# Ti4NbN5 (C2/m): mean nearest-neighbour distance against strain along [100] under uniaxial stress

The strain along [100] under uniaxial stress giving Ti4NbN5 (C2/m) a mean nearest-neighbour distance of 2.0937 Å (within 0.0005 Å) is sought. Each run uses PET-OMAD-S in UPET 0.3.1. Runs are available only at -2, -1, 0, +1 and +2 %.

Start at 0 %. Result: 2.0998 Å. -1 % was chosen next because stretching a crystal usually moves its atoms apart and the value so far is too high. It gives 2.0966 Å.

From a linear fit to the last two runs, target near -1.9 %. Closest setting -2 % gives 2.0935 Å. At -2 %: 2.0935 Å. Meets 2.0937 Å. Search closed after three runs.